Calculations with r2SCAN in VASP are used to find a share of In replaced by Pb for InS (Pnnm). At that setting, the lattice parameter c should equal 4.016 Å within 0.003 Å. Runs are possible at 0, 6.25, 12.5 and 25 %, and at no other setting.

The search starts at 0 %, which gives 3.962 Å.

The value from the first run is too low. That run used the outermost setting, so nothing lies further in that direction. We therefore turn to 12.5 %, and obtain 4.005 Å.

The value approached the target without reaching it. We therefore go on to 25 %, which yields 4.016 Å.

This is within the tolerance. No further run is needed.